The aim is to find the pressure that brings the volume per atom of LiZnAuSn (F-43m) to 16.734 Å³, to within 0.060 Å³. Each run is a calculation with optB86b-vdW in VASP. Calculations are available only at 0, 1.5, 3, 4.5 and 6 GPa.

A first run at 0 GPa yields 17.723 Å³. The value found up to this point is too high. Pressure lowers the volume per atom, so the search moves to 1.5 GPa, where the result is 17.368 Å³.

Drawing a straight line through the last two results puts the target near 4.2 GPa. The run is made at 4.5 GPa, the nearest available setting, and gives 16.765 Å³. The target is reached within the tolerance, and the search finishes here.